Among 13 crystals that contain copper, one with a formation energy of -1.77 eV/atom (tolerance 0.09 eV/atom) is sought. Candidates are calculated one by one using HSE06 in VASP 6.6.1.

Table of mean nearest-neighbour distances for all candidates, taken from earlier calculations:

<table>
<tr><th>candidate</th><th>mean nearest-neighbour distance (Å)</th></tr>
<tr><td>BaLiCuO2 (Imma)</td><td>1.9842</td></tr>
<tr><td>AlGaCu2Te4 (I-4)</td><td>2.6079</td></tr>
<tr><td>YAl2Cu3O6 (C2/m)</td><td>1.8973</td></tr>
<tr><td>CuAgBi2O4 (P-6m2)</td><td>2.0547</td></tr>
<tr><td>ZnBeGaCuS4 (I-4)</td><td>2.1935</td></tr>
<tr><td>Y2CuAgO4 (P-3m1)</td><td>2.0262</td></tr>
<tr><td>YCu3Bi2O6 (C2/m)</td><td>1.9559</td></tr>
<tr><td>YCuO2 (P6_3/mmc)</td><td>1.9383</td></tr>
<tr><td>CuAgHgSiSe4 (I-4)</td><td>2.4060</td></tr>
<tr><td>GaCuTe2 (I-42d)</td><td>2.6064</td></tr>
<tr><td>AlCuTe2 (Ama2)</td><td>2.5851</td></tr>
<tr><td>In3CuP2Te2 (P-4m2)</td><td>2.5796</td></tr>
<tr><td>CuAgHgGeS4 (I-4)</td><td>2.3292</td></tr>
</table>

Among crystals that contain copper, a larger mean nearest-neighbour distance has mostly gone with a higher formation energy in earlier results, and the search uses this to choose the next candidate. The first candidate is AlCuTe2. Its formation energy comes out as -0.47 eV/atom. This is too high, so a crystal with a smaller mean nearest-neighbour distance is next: ZnBeGaCuS4, with 2.1935 Å. It gives -0.88 eV/atom. Too high. Moving to a smaller mean nearest-neighbour distance, YAl2Cu3O6 (1.8973 Å) is calculated and yields -2.26 eV/atom. The last two results, joined by a straight line, point to a mean nearest-neighbour distance of roughly 2.0025 Å. Next: BaLiCuO2 (1.9842 Å), result -1.75 eV/atom. That matches the target of -1.77 eV/atom, so this crystal is the one sought. The search is complete after four runs.